I looked for the strain along [010] under uniaxial stress at which the density of Na2Bi2SeS3 (Imm2) hits 5.365 g/cm³ (tolerance 0.006 g/cm³), using PBE in CP2K 2026.2. Runs are only available at -3.6, -2.4, -1.2 and 0 %.

A first run at 0 % gives 5.274 g/cm³. Since stretching a crystal usually lowers its density and the value so far is too low, -1.2 % is the next setting to try. It gives 5.331 g/cm³. A linear estimate from the last two runs points to about -1.9 %, so I ran the nearest setting, -2.4 %: 5.361 g/cm³. That meets the target of 5.365 g/cm³ within the tolerance, so no further runs are needed.

The runs described above, in order:

```json
[
  {"strain (%)": 0, "density (g/cm³)": 5.274},
  {"strain (%)": -1.2, "density (g/cm³)": 5.331},
  {"strain (%)": -2.4, "density (g/cm³)": 5.361}
]
```